# Finding which of the crystals that contain selenium reach a wanted effective electron mass

Here 11 crystals that contain selenium are screened for an effective electron mass of 0.33 mₑ, within 0.01 mₑ. The effective electron mass of each candidate is computed separately with GLLB-SC in GPAW 26.7.0. Structural relaxation preceded these calculations and was done with rVV10.

Earlier calculations provide the band gap of the candidates. The following table summarises them.

| candidate | band gap (eV) |
|---|---|
| GeSnBi4Se8 (C2/m) | 0.79 |
| Mo4Te7Se (Pm) | 1.06 |
| Sn3Pb3Te3SeS2 (Cm) | 0.74 |
| Ge2SnPbSe3S (Cm) | 1.53 |
| Ge4Sn2Pb2SeS7 (Cm) | 1.82 |
| Sc2Ge2Se5 (P-3m1) | 1.42 |
| Ge4Se3S (R3m) | 0.77 |
| Ga4TeSe3 (P3m1) | 0.78 |
| Ge4SeS3 (R3m) | 0.91 |
| Ge2TeSe (Pmc2_1) | 1.06 |
| Ge3SnTeSe3 (Pm) | 0.80 |

For crystals that contain selenium, earlier results link band gap and effective electron mass. Those with a larger band gap mostly have a larger effective electron mass. This relation guides the choice.

The first candidate is GeSnBi4Se8. Its effective electron mass comes out as 0.18 mₑ. A result that is too low calls for a larger band gap. The candidate Mo4Te7Se has 1.06 eV. It yields 0.82 mₑ. A straight line through the last two results puts the target at a band gap of about 0.85 eV. Of the crystals left, Ge3SnTeSe3 comes nearest (0.80 eV) and gives 0.30 mₑ. Since the result is too low, Ge4SeS3 is chosen next for its larger band gap of 0.91 eV. It yields 0.34 mₑ. The target was 0.33 mₑ, and this result lies within the tolerance. This crystal is therefore the one that was sought.